Task: among 12 crystals that contain antimony, find one with a transverse speed of sound of 3.022 km/s, within 0.040 km/s. I compute one candidate at a time, using optB88-vdW in CP2K 2026.2. The table gives the known mean atomic mass of every candidate.

```
candidate             mean atomic mass (u)
AlGaSbP (Pmm2)                        62.4
AlGa3Sb3P (R3m)                       79.1
ZnGeSbP (I2_12_12_1)                  72.7
Al2SbAs (R3m)                         62.7
In2SbAs (R3m)                        106.6
Al3GaSb3P (R3m)                       68.4
Al2Ga2Sb3P (Cmm2)                     73.7
AlInSbAs (P3m1)                       84.6
AlGaInSb3 (P3m1)                      96.1
AlIn2Sb2P (I-4m2)                     88.5
AlIn2Sb2As (I-4m2)                    95.8
InBSb2 (R3m)                          92.3
```

I rely on a trend seen in earlier results for crystals that contain antimony: a higher mean atomic mass usually means a lower transverse speed of sound.

1. I begin with ZnGeSbP and get a transverse speed of sound of 2.552 km/s.
2. Below target. The next choice is AlGaSbP, with a lower mean atomic mass of 62.4 u, giving 3.018 km/s.

So this is the one, and I stop here.